Screening crystals of space group C2 for a target longitudinal speed of sound

Among 11 crystals of space group C2, one with a longitudinal speed of sound of 5.030 km/s within 0.060 km/s is sought. EAM calculations in LAMMPS, one candidate at a time.

From previous calculations, the candidates have the following volumes per atom:

\begin{tabular}{lr}
\hline
candidate & volume per atom (Å³) \\
\hline
CoNiCu & 11.26 \\
Co3NiCu4 & 11.41 \\
Co4Ag & 12.45 \\
Pd3Pt5Mo4 & 15.44 \\
Ag3Au2Pt & 16.21 \\
AgAu2Pt3 & 15.62 \\
Pd5Pt3Mo4 & 15.55 \\
CoCu & 11.43 \\
FeNi2Pd2Pt & 12.93 \\
W3Mo5 & 15.77 \\
Pd7PtMo4 & 15.72 \\
\hline
\end{tabular}

Earlier results for crystals of space group C2 show that a larger volume per atom mostly goes with a lower longitudinal speed of sound. This guides the choice of candidates. For Ag3Au2Pt, the first candidate, longitudinal speed of sound is 3.578 km/s. Since the result falls short, the next pick has a smaller volume per atom: Co4Ag at 12.45 Å³, yielding 4.945 km/s. Below the target, so a smaller volume per atom is tried next. CoCu, at 11.43 Å³, gives 5.025 km/s. Close enough to 5.030 km/s, so this is the crystal sought.